Setting the density of TiAlMo6 (Pm-3) through the strain along [111] under uniaxial stress

At what strain along [111] under uniaxial stress does the density of TiAlMo6 (Pm-3) reach 8.253 g/cm³, to within 0.009 g/cm³? This is answered with a series of EAM calculations in LAMMPS. Runs are possible at -3, -1.5, 0, +1.5 and +3 % and at no other setting.

At 0 %, the initial run yields 8.233 g/cm³. At this point the result is too low. It is known that stretching a crystal usually lowers its density, so the search moves to -1.5 %, obtaining 8.279 g/cm³. The search ends without a match. Settings -1.5 % and 0 % are adjacent and bracket 8.253 g/cm³, yet both results fall outside the tolerance. Of the two, 0 % comes closest with 8.233 g/cm³, and linear interpolation places the target at roughly -0.7 %.